This page records a search among 9 crystals that contain calcium for a band gap of 7.3 eV (tolerance 0.3 eV). Each candidate was calculated individually with r2SCAN as implemented in GPAW 26.7.0. All calculations start from structures relaxed with PBE.

Each candidate is listed below together with its known mean atomic mass.

| candidate | structure | mean atomic mass (u) |
|---|---|---|
| SrCaSn2O6 | Fm-3m | 46.1 |
| CaFe2AsP | I4mm | 51.5 |
| CaHfSO2 | P4/mmm | 56.5 |
| SrCaTi2O6 | P4mm | 31.9 |
| Ca3MgF8 | Pm-3m | 24.7 |
| SrCaF4 | P4/mmm | 33.9 |
| CaMgCuS3 | P-6 | 37.4 |
| CaPd2Si2 | I4/mmm | 61.8 |
| CaZrS3 | R32 | 45.5 |

Among crystals that contain calcium, a higher mean atomic mass has in earlier results mostly gone together with a smaller band gap, and the search makes use of this.

1. Starting with CaMgCuS3, the result is 0.0 eV.
2. As the result falls short of the target, the search moves to a lower mean atomic mass. The next candidate, Ca3MgF8 (24.7 u), yields 7.1 eV.

Since the value is within the tolerance, this crystal is identified as the one sought, and no further candidates need to be examined.